For Ga2In2TeSe3 (P3m1), the biaxial strain in the (0001) plane is sought at which the mean nearest-neighbour distance equals 2.5856 Å to within 0.0009 Å. The calculations use r2SCAN+D3(BJ) in VASP 6.6.1. Runs may be made at -2.4, -1.6, -0.8 and 0 %. No other settings are possible.

The first run, at -0.8 %, gives 2.5917 Å. The value obtained is too high. Physically, stretching a crystal usually moves its atoms apart. The search accordingly proceeds to -2.4 %, with a result of 2.5792 Å.

By a linear estimate from the last two runs, the target lies near -1.58 %. The closest available setting, -1.6 %, gives 2.5857 Å. The result lies within the tolerance of the target value, so the search is complete after three runs.